Screening crystals that contain gallium for a chosen value of the minimum direct gap

Which of 11 crystals that contain gallium has a minimum direct gap of 3.31 eV, to within 0.10 eV? We calculate the minimum direct gap with G0W0@PBE in VASP, one candidate at a time. Before these calculations, the structures were relaxed using PBE, which is not the method used for the values here. The mean atomic mass is already known for every candidate and is listed below.

```
candidate   structure  mean atomic mass (u)
Ga4As3P         I-42m                  66.8
Ga3InP4          P3m1                  56.0
Al2Ga2AsP3       Fmm2                  45.2
AlGa2P3         I-4m2                  43.2
Ga2BAs3          Imm2                  62.5
Y2Sc3GaN6          R3                  38.9
Al2GaBN4           Pm                  23.8
ScAlGa2O6          Cm                  30.7
Al2GaP3          P3m1                  36.1
YGaH2O4            Pm                  28.1
Ga3InN4            Pm                  47.5
```

In earlier results for crystals that contain gallium, candidates with a higher mean atomic mass have mostly had a smaller minimum direct gap, which points the search in a useful direction. The first candidate is Al2Ga2AsP3, with a minimum direct gap of 2.24 eV. The value is below the target, so we turn to a crystal with a lower mean atomic mass. For Al2GaP3, at 36.1 u, the result is 2.89 eV. Fitting a straight line to the last two results gives a mean atomic mass of about 30.2 u for the target. The best match left is ScAlGa2O6, with 30.7 u, and it gives 4.58 eV. The search ends without a match. On the results so far and the rule guiding the search, the crystal sought should have a mean atomic mass between 30.7 u and 36.1 u, yet none of the untried candidates falls in that range. The closest result was that of Al2GaP3, at 2.89 eV.